Adjusting shear strain between [110] and [001] to reach a specified mean nearest-neighbour distance in LuB2C2 (P4/mbm)

The aim is to find the shear strain between [110] and [001] at which LuB2C2 (P4/mbm) has a mean nearest-neighbour distance of 1.723 Å, within 0.001 Å. Each run is a PET-MAD-S 1.6 calculation in UPET 0.3.1. Only the settings 0, +1.5, +3 and +4.5 % are available for runs.

Starting at 0 % gives 1.734 Å. The value from the first run, taken at a range limit, exceeds the target. The search continues on the one open side with +1.5 %, which gives 1.730 Å.

A straight line through the last two runs reaches the target at about +4.1 %. The nearest available setting is +4.5 %, which gives 1.723 Å. This matches the target within tolerance. Three runs in total.

The runs are summarized below in the order in which they were performed.

```
strain (%)	mean nearest-neighbour distance (Å)
0	1.734
1.5	1.730
4.5	1.723
```